We sought the share of As replaced by Sb at which the lattice parameter c of Al7As4P3 (C2) reaches 9.1029 Å to within 0.0200 Å, using PBE calculations in Quantum ESPRESSO 7.5. Runs are available at 0, 25, 50, 75 and 100 % and at no other settings.

An initial calculation at 75 % returned 9.2307 Å. The result lies above the target. To establish the trend, a second point was calculated at 50 %, giving 9.1166 Å. The result is within the tolerance, and no further runs were needed. In total the search took two runs.